This search looks for the shear strain between [001] and [100] that gives Ge2SiN4 (Imma) a mean nearest-neighbour distance of 1.9038 Å, within 0.0005 Å. All runs use MACE-MPA-0 in MACE 0.3.16. Runs can only be done at the following settings: 0, +1.8, +3.6 and +5.4 %.

At 0 %, the first calculation gives 1.9059 Å. With the first run at one end of the range and its value too high, the remaining choices all lie on one side. Running +1.8 % gives 1.9035 Å. This is close enough to 1.9038 Å: +1.8 % gives 1.9035 Å. That makes two runs altogether. For reference, interpolation between the runs gives about +1.58 % for exactly 1.9038 Å.